Searching crystals that contain phosphorus for a wanted density

The task is to find a crystal among 16 crystals that contain phosphorus whose density is 5.6 g/cm³. A deviation of 0.3 g/cm³ is allowed. We calculate one candidate after another with SevenNet-l3i5+D3(BJ) in SevenNet.

Each candidate comes with a known mean atomic mass. Here are the values.

```
candidate             mean atomic mass (u)
NaZnP (P4/nmm)                       39.78
Al4In4Sb4As3P (R3m)                  81.87
GaInAsP (Pmm2)                       72.61
AlP (wurtzite)                       28.98
Al4GaAs4P (I-4)                      50.83
Al3In5As4P4 (Cm)                     67.41
Ga3In2As4P (R3m)                     76.95
AlGaIn2P4 (Cm)                       56.28
HfRhP (half-Heusler)                104.12
Mg2PI (R3m)                          51.62
AlPO4 (I-4)                          20.33
ZnPbP2 (I-42d)                       83.63
In2AsP (R3m)                         83.88
In2PO5 (P-1)                         42.58
ZnGeP2 (I-42d)                       49.99
TaNbP2 (Imm2)                        83.95
```

Earlier data on crystals that contain phosphorus help here. In these, the density is mostly higher where the mean atomic mass is higher. This tells us which candidate to try.

1. We start with ZnGeP2. The result is 4.2 g/cm³.
2. Too low. We move to a higher mean atomic mass and choose Al3In5As4P4 (67.41 u). The result is 4.5 g/cm³.
3. We are below the target. Next is Ga3In2As4P, with a higher mean atomic mass of 76.95 u. Its result is 5.2 g/cm³.
4. A straight line through the last two results puts the target at a mean atomic mass of about 82.40 u. Of the remaining candidates, Al4In4Sb4As3P comes nearest, with 81.87 u. It gives 4.8 g/cm³.
5. The value for Al4In4Sb4As3P is further from the target than before. The mean atomic mass alone does not decide the outcome. We keep searching. We are below the target. Next is TaNbP2, with a higher mean atomic mass of 83.95 u. Its result is 9.0 g/cm³.
6. This is too high. So we pick a crystal with a lower mean atomic mass: ZnPbP2, with 83.63 u. It gives 5.8 g/cm³.

The value agrees with 5.6 g/cm³ within the tolerance. So this crystal is the one we wanted.